Reaching a set in-plane stress in HfNbSn2S8 (Cm) by adjusting the biaxial strain in the (100) plane

At which biaxial strain in the (100) plane does the in-plane stress of HfNbSn2S8 (Cm) come to 0.735 GPa, within 0.100 GPa? Calculations with PBE+D3(BJ) in VASP 6.6.1 answer this. At present, the runs are limited to -1, -0.5, +0.5 and +1 %.

First, at +1 %: 1.365 GPa. The value so far is too high. Since more stretching needs more tensile stress, the next run uses +0.5 %, which gives 0.687 GPa. That result is close enough to 0.735 GPa, and the search stops after two runs. The value of 0.735 GPa itself would fall at about +0.535 %, by interpolation between the runs.